Out of 12 crystals of three elements, which has a minimum direct gap of 0.683 eV, within 0.100 eV? I computed candidates one after another with PBEsol in FLEUR. Geometries come from an earlier relaxation with PBE. Candidates and their known mean atomic mass:

| candidate | structure | mean atomic mass (u) |
|---|---|---|
| Al3InSb4 | Amm2 | 85.4 |
| LiTaO3 | C2/c | 47.2 |
| Tl2BrCl | P4/mmm | 131.0 |
| Rb2SnBr6 | Fm-3m | 85.5 |
| ZnCdTe2 | P-4m2 | 108.2 |
| Ca4ZnO5 | I4/mmm | 30.6 |
| SiSnC2 | R3m | 42.7 |
| Mg4CdSe5 | R3m | 60.4 |
| ZnIn2O4 | spinel | 51.3 |
| Ba2Br2O | Cmmm | 90.1 |
| MgCd2Te3 | I-4m2 | 105.3 |
| NaLi7O4 | P-43m | 11.3 |

The choice uses a trend from earlier results for crystals of three elements: where the mean atomic mass is higher, the minimum direct gap is mostly smaller. Starting with MgCd2Te3: 0.991 eV. Too high. A higher mean atomic mass should help, so ZnCdTe2 (108.2 u) comes next and yields 0.657 eV. This crystal fits, so the search stops.